# Biaxial strain in the (001) plane as a control on the volume per atom of Ge2SnO6 (C2)

This search targets a volume per atom of 15.46 Å³, within 0.05 Å³, for Ge2SnO6 (C2). The variable is the biaxial strain in the (001) plane, and PBE calculations in SIESTA supply each value. Runs are available at -2.4, -1.2, 0, +1.2 and +2.4 % and at no other settings.

The search starts at 0 %, where the result is 15.04 Å³. The search now has a value that is too low. Because stretching a crystal usually gives it more volume, it turns to +1.2 %, and this run produces 15.31 Å³. The two most recent runs define a straight line that meets the target at about +1.9 %. The run at +2.4 %, the nearest available setting, gives 15.57 Å³. The neighbouring settings +1.2 % and +2.4 % give results on either side of 15.46 Å³, but neither falls within the tolerance. The closer of the two is +2.4 %, with 15.57 Å³. A straight line between the two results reaches the target at about +1.9 %.